The candidates are 11 crystals that contain thallium. The goal is a band gap of 2.55 eV, within 0.10 eV. We calculate the band gap of one candidate after another, with PBE in CP2K 2026.2. The geometries used here were relaxed with another method, r2SCAN. The candidates and their known mean atomic mass are listed here.

```
candidate	mean atomic mass (u)
TlSbO3 (R-3)	74.83
Tl2SnAs2S6 (P-3)	79.06
GaTlSe2 (I4/mcm)	108.01
GaInTl2Se4 (I-42m)	113.65
SrTl2PbI6 (C2/m)	146.50
TlHgCl3 (cubic perovskite)	102.26
TlI (Cmcm)	165.64
Tl2SnCl6 (Fm-3m)	82.24
Tl6SiGeF14 (Cmmm)	72.41
CsTlCl3 (Fm-3m)	88.73
TiTl2F6 (P-3m1)	63.40
```

The rule for crystals that contain thallium is simple. A higher mean atomic mass mostly comes with a smaller band gap. So mean atomic mass guides the search. First candidate: CsTlCl3. Result: 0.98 eV. Below the target. The next candidate, Tl6SiGeF14, has a lower mean atomic mass of 72.41 u. It gives 3.52 eV. The last two results give a straight line. The target lies at a mean atomic mass of about 78.64 u. Of the candidates left, Tl2SnAs2S6 is closest (79.06 u). It gives 0.94 eV. Draw a straight line through the last two results. It meets the target at a mean atomic mass of about 74.91 u. So we try TlSbO3, whose mean atomic mass is 74.83 u. It gives 2.49 eV. This crystal fits. The search stops here.